For AlN (wurtzite), we look for the strain along [11-20] under uniaxial stress at which the band gap comes to 3.92 eV, within 0.01 eV. Each run is a calculation with WC in SIESTA. Calculations are available only at the following settings: 0, +1.2, +2.4 and +3.6 %.

The first run, at 0 %, gives 4.21 eV. Since the first run already sat at one end of the range of settings and its value was too high, the remaining candidates all lie on one side of it. Of these, +1.2 % comes next, and it gives 4.12 eV. A linear estimate from the last two runs puts the target at about +3.9 %. The nearest setting we can use is +3.6 %, and it gives 3.92 eV. This is within the tolerance of the target, so the search ends here.